Locating the share of Sr replaced by Ca that gives Sr2ZnWO6 (P2_1/c) a chosen lattice parameter a

Calculations with LDA, run in VASP, are used to find the share of Sr replaced by Ca at which Sr2ZnWO6 (P2_1/c) has a lattice parameter a of 5.4550 Å to within 0.0100 Å. Runs can be performed only at 0, 25, 50, 75 and 100 %.

The first run, at 25 %, gives 5.5065 Å. This is too high, and one run does not show which way to move, so a second run is made at 75 %. It gives 5.3916 Å. From the last two runs, a linear estimate places the target at roughly 47 %. The run at 50 %, the nearest setting, yields 5.4507 Å. That is close enough to 5.4550 Å, and the search finishes here.

For reference, the runs are tabulated here in the sequence in which they were made.

| share replaced (%) | a (Å) |
|---|---|
| 25 | 5.5065 |
| 75 | 5.3916 |
| 50 | 5.4507 |